At which biaxial strain in the (001) plane does Y2ScInN4 (P2/m) attain a band gap of 0.77 eV (tolerance 0.01 eV)? This is addressed with PBE calculations performed in FLEUR. Structural relaxation was performed with PBEsol before the property calculations. Calculations are available only at the following settings: -2.4, -1.6, -0.8 and 0 %.

An initial run at −2.4 % gives 0.68 eV. An extreme setting was tried first. Its result was too low, which leaves only the settings on one side of it. Of these, −1.6 % is run next and gives 0.72 eV.

Taking the last two results as linear gives about −0.60 % for the target. The nearest available setting is −0.8 %, with 0.76 eV. The target of 0.77 eV is thus reached within tolerance after three runs.